### Finding the strain along [010] under uniaxial stress at which Al4NiCuIr2 (Cmmm) reaches a target volume per atom

The task is to find the strain along [010] under uniaxial stress at which Al4NiCuIr2 (Cmmm) has a volume per atom of 12.939 Å³, to within 0.006 Å³. Calculations with PBEsol, performed in GPAW, provide the answer. Each run must use one of the following settings: -1.2, 0, +1.2 and +2.4 %.

Starting at 0 %, the value comes out as 12.900 Å³. Because the current value is too low and stretching a crystal usually gives it more volume, the setting is moved accordingly. The run at +2.4 % gives 12.981 Å³. A straight line through the last two runs reaches the target at about +1.2 %. The nearest available setting is +1.2 %, which gives 12.941 Å³. This agrees with the target of 12.939 Å³ within the tolerance, which concludes the search after three runs.